Among 9 crystals of the Cu3Au type that contain silicon, a crystal with a density of 4.99 g/cm³, within 0.09 g/cm³, is sought. Candidates are calculated one after another with PBE, using VASP 6.6.1. For all candidates, the mean atomic mass is available beforehand, as listed below.

| candidate | mean atomic mass (u) |
|---|---|
| MnSi3 | 34.80 |
| Si3Br | 41.04 |
| HfSi3 | 65.69 |
| PrSi3 | 56.29 |
| Si3Ge | 39.22 |
| RhSi3 | 46.79 |
| SiC3 | 16.03 |
| CuSi3 | 36.95 |
| Si3N | 24.57 |

Earlier results show a trend for crystals of the Cu3Au type that contain silicon: those with a higher mean atomic mass mostly have a higher density. Candidates are chosen with this in mind. The first crystal taken up is HfSi3, and its density is found to be 6.96 g/cm³. As the value is too high, a candidate with a lower mean atomic mass is selected, namely Si3Br, with 41.04 u. Its result is 3.62 g/cm³. The straight line defined by the two most recent results reaches the target at a mean atomic mass near 51.15 u. Accordingly, RhSi3 is calculated next, its mean atomic mass of 46.79 u being the closest among those left. The result is 5.51 g/cm³. No remaining candidate has a mean atomic mass in the range indicated by the search, from 41.04 u to 46.79 u, and the search is therefore closed. That range follows from the results so far together with the rule applied throughout. Of the crystals computed, RhSi3 came closest, with 5.51 g/cm³.